This page records a search for the strain along [0001] under uniaxial stress that brings the density of ScAl3O6 (R3) to 3.921 g/cm³ (tolerance 0.006 g/cm³), using PBEsol as implemented in GPAW. Results can be obtained at 0, +1.2, +2.4 and +3.6 %, but not at intermediate or further settings.

A first calculation at +3.6 % gives a value of 3.876 g/cm³.

So far the value is too low. It is known that stretching a crystal usually lowers its density. The search therefore continues with +2.4 %, and the result is 3.904 g/cm³.

According to a straight line through the last two values, the target should be met at roughly +1.7 %. The run at +1.2 %, the nearest setting available, gives 3.932 g/cm³.

The results for +1.2 % and +2.4 %, which are neighbours among the available settings, lie on opposite sides of 3.921 g/cm³, and neither is within the tolerance. The closest result is that of +1.2 %, namely 3.932 g/cm³. Drawing a straight line between the two results, the target is met at about +1.7 %.